Films with (100) faces: screening for a target ionisation energy

We calculate the ionisation energy of 10 films with (100) faces one by one with PBEsol in Quantum ESPRESSO 7.5 until one reaches 2.34 eV within 0.10 eV. For each candidate, the band gap is already known from earlier calculations:

```
candidate       crystal structure    film  band gap (eV)
Sr4BiSb(100)                 I4mm   5.0 Å           0.16
AlGa2As2P(100)              I-4m2   4.0 Å           1.62
Ti2CO2(100)                 I-4m2   9.8 Å           0.17
CsRbSe(100)                P4/nmm  11.5 Å           1.62
Ga3As2N(100)                 Imm2   5.6 Å           0.61
LiSbBr2F2(100)             Pmn2_1   7.8 Å           3.11
Al4GaP5(100)                  I-4   8.6 Å           0.64
Bi2SO2(100)                I4/mmm   7.6 Å           1.65
AlInAs2(100)               Pmn2_1   4.2 Å           1.63
Ta2O5(100)                   Pmmn   3.8 Å           2.99
```

Earlier results for films with (100) faces show that those with a larger band gap mostly have a higher ionisation energy, and this guides the choice.

The first candidate is CsRbSe(100), and its ionisation energy comes out at 3.23 eV. To bring the value down, we take Al4GaP5(100), a crystal with a smaller band gap of 0.64 eV. The result is 5.56 eV. Al4GaP5(100) does not follow the rule of thumb: its result moves away from the target. Other factors besides band gap play a part, and we keep searching. To bring the value down, we take Sr4BiSb(100), a crystal with a smaller band gap of 0.16 eV. The result is 2.36 eV. This crystal is the one the search looks for, so it ends here.